# Finding the thickness of a film with (11-20) faces at which HfWN2 (P-6m2) reaches a chosen surface energy

For HfWN2 (P-6m2), the question is what thickness of a film with (11-20) faces gives a surface energy of 2.701 J/m², within 0.009 J/m². Runs at different settings were calculated in GPAW 26.7.0 with PBEsol. Calculations can only be carried out at the following settings: 4.4, 5.8, 7.3 and 8.8 Å.

The value at 5.8 Å, the first setting tried, is 2.721 J/m².

The value is above the target. Since a single run does not show the direction, a second run at 8.8 Å is needed, and it gives 2.662 J/m².

The results at 5.8 Å and 8.8 Å are on either side of the target. The next run is therefore at 7.3 Å, between them, and gives 2.697 J/m².

With this value inside the tolerance, the search is finished.